The question addressed was which of 17 crystals of space group P-3m1 would have a shear modulus of 49 GPa with a tolerance of 5 GPa. Calculations with PBEsol in VASP were performed on one candidate at a time. The table below gives the mean nearest-neighbour distance of every candidate, as known from previous calculations.

```
candidate   mean nearest-neighbour distance (Å)
Y3Mg2Zn                                  3.1496
La2S3                                    2.8476
NiRh2                                    2.5516
CaPb2Sb2                                 3.1862
CsRbCl2                                  3.3309
Pb3Te2S                                  3.0953
Y3MgTl2                                  3.1523
GaIn2N3                                  2.2344
ZrPb2O6                                  2.2332
Zr3C2                                    2.2687
Hf2CN4                                   1.7121
AlGa2InO6                                1.9610
Cs2AlCuCl6                               2.5979
K2PdC2                                   2.0978
AlInCu2O4                                1.8934
WMoC2                                    2.1949
Ge3SeS2                                  2.6993
```

For crystals of space group P-3m1, previous results indicated that the mean nearest-neighbour distance and the shear modulus mostly moved in opposite directions, those with a larger mean nearest-neighbour distance having a lower shear modulus. This informed the selection.

1. The first calculation, for K2PdC2, yielded 17 GPa.
2. To raise the result, a candidate with a smaller mean nearest-neighbour distance was selected, namely AlInCu2O4 (1.8934 Å). It gave 48 GPa.

This crystal satisfied the requirement of 49 GPa, and the search closed after two runs.